**The volume per atom of WMoO4 (Cmmm) as we varied the share of O replaced by S**

We used VASP 6.6.1 with PBEsol to work out which share of O replaced by S gave WMoO4 (Cmmm) a volume per atom of 16.003 Å³, allowing 0.400 Å³ either way. Only the settings 0, 25, 50, 75 and 100 % are admissible for the calculations.

Our first try was at 50 %, which came out at 14.078 Å³.
The value so far was too low. One point could not tell us the direction, so a second run at 25 % was needed, and it gave 12.502 Å³.
From the last two runs, a linear estimate gave about 81 %. We could not run exactly there, so we took 75 % and got 15.947 Å³.
That landed within the tolerance, which ended the search.